Take ZrHf2TiO8 (R3m). We change its pressure until the density is 8.64 g/cm³, within 0.01 g/cm³. The calculations are PET-OMAD-S, done in UPET. The catch is that runs exist for 0, 2, 4, 6 and 8 GPa and for nothing in between.

We start at 0 GPa. The result is 8.40 g/cm³. Right now we are too low. From physics, pressure raises the density. So the next run should use 2 GPa. That run gives 8.47 g/cm³. The last two runs define a straight line. That line reaches the target around 6.9 GPa. So we go to 6 GPa, which gives 8.59 g/cm³. A linear estimate from the last two points puts the target near 7.7 GPa. We run at 8 GPa, the closest available setting. That gives 8.65 g/cm³. That result falls inside the tolerance. The search ends here, with four runs in total.